### Looking through crystals that contain magnesium for the right mean nearest-neighbour distance

Here is the search for a mean nearest-neighbour distance of 1.85 Å, within 0.04 Å, among 15 crystals that contain magnesium. Each candidate was calculated in turn with PBE+D3 in CP2K 2026.2.

The mean atomic mass was already known for every candidate, as listed below.

| candidate | structure | mean atomic mass (u) |
|---|---|---|
| MgZn3O4 | Cm | 35.6 |
| Sr2Li2Mg2O5 | P-3m1 | 28.9 |
| Mg2CdAsP | P-4m2 | 53.4 |
| MgHg2Te3 | I-4m2 | 134.7 |
| MgCdCl4 | C2/m | 46.4 |
| MgZnSn2O4 | I4mm | 48.9 |
| Mg3Zn4O7 | R3m | 31.9 |
| MgSn3 | P6_3/mmc | 95.1 |
| MgSiN2 | Pna2_1 | 20.1 |
| Mg3ZnSe4 | Pm-3m | 56.8 |
| MgCdAs2O7 | C2 | 36.2 |
| MgCuPBr | P4/mmm | 49.7 |
| La2MgCu2 | P4/mbm | 85.8 |
| MgSnO2 | P4/nmm | 43.8 |
| CaMgCl4 | C2/m | 34.4 |

Among crystals that contain magnesium, a higher mean atomic mass has mostly gone with a larger mean nearest-neighbour distance in earlier results. That steered which candidate I picked next.

First up was MgCdCl4, with a result of 2.57 Å.

Too high, so I picked MgSiN2, whose mean atomic mass of 20.1 u is lower. Its result was 1.83 Å.

Since this is within the tolerance, this crystal is the answer, found after two runs.